The question was at which biaxial strain in the (0001) plane the Fermi velocity of TaNbN2 (P-6m2) reached 4.89 ×10⁵ m/s, within 0.03 ×10⁵ m/s. We answered it with LDA (VWN) calculations in FLEUR MaX-R8.1. We did not relax the structures here. That had been done earlier with PBEsol. The answer had to come from runs at -1.5, 0, +1.5 and +3 %. Those were the only settings allowed.

A first run at 0 % came out at 4.60 ×10⁵ m/s.

The value lay below the target. One run could not tell us which way to move. At +3 %, we got 4.91 ×10⁵ m/s.

The result was close enough to the target of 4.89 ×10⁵ m/s. The search ended after two runs.

By interpolation, exactly 4.89 ×10⁵ m/s corresponded to about +2.81 %.